The task is to pick out, from 13 crystals of space group R3, one that has a band gap of 0.502 eV within 0.100 eV. We calculate the band gap for a single candidate at a time with PBE, run in ABINIT 10.8.3. Before we start, it helps to look at what earlier calculations tell us. The following table gives the volume per atom for each candidate.

```
candidate      volume per atom (Å³)
Li2MoSnO6                    10.716
NaTeH6O6F                     9.866
Li2HfMoO6                    10.893
AlBi3O6                      14.639
AlIn3O6                      11.956
Li2BiAsO6                    11.568
Al5BN6                        9.774
Al5InN6                      11.441
Ca3Ga3Ge2SnH3                18.855
MgZnSi2O6                     9.172
Na2ZrMoO6                    12.541
AlGa3O6                       9.717
Li2PbTeO6                    11.431
```

Earlier work on crystals of space group R3 shows a trend that helps here, since a larger volume per atom tends to come with a smaller band gap. Following this trend, we can pick the next candidate more sensibly.

1. The first candidate is Al5InN6, and the calculation gives a band gap of 2.840 eV.
2. To bring the value down toward the target, we pick a crystal with a larger volume per atom, namely AlBi3O6 with 14.639 Å³. It yields 2.327 eV.
3. The result is too high. Following our rule, we turn to Ca3Ga3Ge2SnH3, which has a larger volume per atom of 18.855 Å³, and obtain 0.434 eV.

So this is the crystal we were looking for, with a result close enough to 0.502 eV. The search took three runs.